**Search among chlorine-doped crystals that contain selenium for a target substitution energy**

The aim was to find, among 9 chlorine-doped crystals that contain selenium, one whose substitution energy is 0.4 eV to within 0.1 eV. I used PBEsol in the unnamed code and calculated one candidate at a time. Earlier calculations give the change in volume per atom of all candidates, as listed below.

| candidate | crystal structure | defect | change in volume (%) |
|---|---|---|---|
| CdCu2SnTe2Se2 | Fmm2 | Cl-doped, cell of 32 atoms | −1.4 |
| ZnCd5Se2S4 | Cm | Cl-doped, cell of 24 atoms | 2.5 |
| Cu3AsSe4 | I-42m | Cl-doped, cell of 32 atoms | −0.1 |
| In2Ag2Se3S | C2 | Cl-doped, cell of 32 atoms | 2.2 |
| MnCdSe2 | Cm | Cl-doped, cell of 32 atoms | −0.2 |
| InCuSe2 | I-42d | Cl-doped, cell of 32 atoms | 1.1 |
| BaScCuSe3 | Cmcm | Cl-doped, cell of 36 atoms | 0.0 |
| PbSe2 | I4/mcm | Cl-doped, cell of 24 atoms | 0.0 |
| HfCu2Se3 | C2/m | Cl-doped, cell of 24 atoms | 0.0 |

I relied on a trend seen in earlier results for chlorine-doped crystals that contain selenium: where the change in volume per atom is larger, the substitution energy is mostly higher as well. My first calculation was for Cl-doped HfCu2Se3. The result is 0.8 eV. That is too high, so I turned next to a crystal with a smaller change in volume per atom: Cl-doped CdCu2SnTe2Se2, whose change in volume per atom is −1.4 %. It gives −0.5 eV. The linear estimate from the last two results is a change in volume per atom of about −0.4 %. Among the remaining crystals, Cl-doped MnCdSe2 with −0.2 % is nearest, and its result is 0.4 eV. This crystal is the one I was looking for.